Tuning the strain normal to the plane of In2SbAs (R3m) by biaxial strain in the (10-10) plane

The task is to find the biaxial strain in the (10-10) plane at which the strain normal to the plane of In2SbAs (R3m) reaches -1.108 %, within 0.100 %. This is determined by calculations with PBEsol in VASP. Runs are limited to -1.5, -0.75, +0.75 and +1.5 %.

A first calculation at +0.75 % yields -0.597 %.

The last value is too high. Because a crystal that is stretched in a plane usually gets thinner across it, the search moves to +1.5 %. The result there is -1.173 %. This meets the target of -1.108 % within the tolerance, and the search stops here.